# Setting the biaxial strain in the (0001) plane to reach a chosen volume per atom in LiGaGe (P6_3mc)

This section looks at the volume per atom of LiGaGe (P6_3mc). We look for the biaxial strain in the (0001) plane where it equals 16.66 Å³, within 0.06 Å³. All runs use PBEsol in VASP 6.6.1. Only the following settings are possible for the runs: -2, -1, 0, +1 and +2 %.

The first result, at -2 %, is 16.36 Å³.

The result was too low, so the setting had to change. From physics, stretching a crystal usually gives it more volume. This points to -1 %, which gave 16.63 Å³.

This is within the tolerance of the target, so the search ends.